### Matching a target volume per atom within crystals of space group P-6m2

Which of these 12 crystals of space group P-6m2 reaches a volume per atom of 15.4 Å³ (within 0.2 Å³)? We check one candidate after another with MACE-MPA-0 calculations in MACE.

Here are the candidates with their known mean atomic mass:

<table>
<tr><th>candidate</th><th>mean atomic mass (u)</th></tr>
<tr><td>Sc2ZnSiO6</td><td>28</td></tr>
<tr><td>Mn6CoMo</td><td>61</td></tr>
<tr><td>VBC</td><td>25</td></tr>
<tr><td>AlGaCu2O4</td><td>36</td></tr>
<tr><td>TiCo4Ge</td><td>59</td></tr>
<tr><td>Fe2CoPt</td><td>91</td></tr>
<tr><td>NiAuPd2Ge2</td><td>102</td></tr>
<tr><td>RuMo3N4</td><td>56</td></tr>
<tr><td>VPd4Ge</td><td>92</td></tr>
<tr><td>Sc3AlN4</td><td>27</td></tr>
<tr><td>ScTaNO</td><td>64</td></tr>
<tr><td>Ti4AlInN2</td><td>45</td></tr>
</table>

Earlier results for crystals of space group P-6m2 show that those with a higher mean atomic mass mostly have a larger volume per atom. We use that to pick the next candidate.

First up is ScTaNO, with a volume per atom of 10.8 Å³. That is too low, so we pick a crystal with a higher mean atomic mass next: NiAuPd2Ge2, whose mean atomic mass is 102 u. It gives 15.3 Å³. This is close enough to the target of 15.4 Å³, so the search ends with this crystal after two runs.